The question is which pressure gives Al2GaBN4 (Pm) a mean nearest-neighbour distance of 1.7344 Å, with a tolerance of 0.0010 Å. Runs with PBE in the unnamed plane-wave code settle it. We can run the calculation only at 0, 3, 6 and 12 GPa.

We start the search at 0 GPa, which gives 1.7488 Å. The value so far is too high. Since pressure usually brings the atoms closer together, the next run moves to 3 GPa, which gives 1.7417 Å. A linear estimate from the last two runs places the target near 6.1 GPa. We run at 6 GPa, the closest available setting, and obtain 1.7349 Å. This meets the target 1.7344 Å within the tolerance and ends the search after three runs.

All runs from the preceding discussion appear in the table below in the order of their execution.

```
pressure (GPa)  mean nearest-neighbour distance (Å)
0                                            1.7488
3                                            1.7417
6                                            1.7349
```